My goal was a mean nearest-neighbour distance of 2.223 Å for C (diamond), within 0.060 Å, by adjusting the share of C replaced by Si. I did the calculations in VASP 6.6.1 at the PBEsol level. Runs are possible only at 0, 25, 50, 75 and 100 %.

I began with 100 %, which gave 2.354 Å.

The value from my first run was too high, and that run had used the last setting available in that direction. That left one side only, so I tried 50 % and got 1.888 Å.

Following a straight line through the last two results, I expected the target near 86 %. So I tried 75 %, the nearest setting, and got 2.051 Å.

I ended without a setting that works. 75 % and 100 % are adjacent settings whose results bracket 2.223 Å, yet both miss the tolerance. 100 % comes closest at 2.354 Å, and interpolating linearly puts the target near 89 %.

Here is the full list of runs, in the order I ran them.

| share replaced (%) | mean nearest-neighbour distance (Å) |
|---|---|
| 100 | 2.354 |
| 50 | 1.888 |
| 75 | 2.051 |